For GaB2AsN2 (P3m1), the pressure that gives a density of 5.123 g/cm³, within 0.010 g/cm³, is sought here with PBE in VASP 6.6.1. The accessible settings are limited to 0, 2.5, 5, 7.5 and 10 GPa, and no intermediate values can be run.

Starting at 0 GPa, the result is 5.059 g/cm³. At this stage the value is too low. Given that pressure raises the density, 5 GPa is the setting to try next, and it gives 5.198 g/cm³. A straight line through the last two runs reaches the target at about 2.3 GPa. The nearest available setting is 2.5 GPa, which gives 5.130 g/cm³. That result lies within the tolerance, so the search stops here after three runs.